Biaxial strain in the (0001) plane needed for a chosen volume per atom in GaInO3 (P6_3/mmc)

For GaInO3 (P6_3/mmc), we look for the biaxial strain in the (0001) plane that brings the volume per atom to 11.278 Å³, to within 0.020 Å³, using PET-MAD-S 1.6 calculations in UPET. The available settings are limited to -1.6, -0.8, 0, +0.8 and +1.6 %.

At +1.6 %, the first result is 11.684 Å³. The current value is too high. It is known that stretching a crystal usually gives it more volume, so +0.8 % is the sensible next setting. It gives 11.590 Å³. By a linear estimate from the last two points, the target sits at about -1.86 %. The run at -1.6 %, the closest available, gives 11.289 Å³. Close enough to 11.278 Å³, so no further runs are needed.